Finding the pressure that gives ZrWMo2N4 (P2/m) a chosen density

Task: find the pressure that brings the density of ZrWMo2N4 (P2/m) to 10.615 g/cm³. The result may deviate by 0.007 g/cm³. We compute with AM05 in SIESTA 5.4.2. The available settings are 0, 1.5, 3 and 4.5 GPa. No others can be used.

The first run is at 0 GPa. It gives 10.524 g/cm³. The value so far is too low. We know that pressure raises the density. The next setting is therefore 1.5 GPa. It gives 10.570 g/cm³.

A straight line through the last two runs reaches the target at about 3.0 GPa. The nearest available setting is 3 GPa. It gives 10.615 g/cm³. The target of 10.615 g/cm³ is met within the tolerance. The search stops here.